This search covers 12 crystals of space group C2/m. It seeks a Debye temperature of 174 K (tolerance 10 K) and calculates it with PBEsol in the unnamed plane-wave code for one candidate at a time. The mean atomic mass of each candidate is already known:

| candidate | mean atomic mass (u) |
|---|---|
| ZnCdHgO3 | 71 |
| Na2Ag7P3 | 74 |
| Y3Sc2AlN6 | 39 |
| Si4Sn | 46 |
| TaGaO4 | 52 |
| Mg2V2O7 | 24 |
| W2S3O3 | 64 |
| Tl2BiSbTe4 | 156 |
| FeRu5Sn6 | 106 |
| Ba2SrCaCu4Bi4 | 124 |
| MnH4Cl2O2 | 18 |
| GdGa3O6 | 46 |

Guide for crystals of space group C2/m, from earlier results: a higher mean atomic mass mostly comes with a lower Debye temperature. Mg2V2O7 is run first and yields 528 K. Too high, so next is FeRu5Sn6, with its higher mean atomic mass (106 u). It comes out at 325 K. Above the target. A higher mean atomic mass is tried with Tl2BiSbTe4 (156 u), which gives 171 K. This is the crystal the search was for, and no further candidate is checked.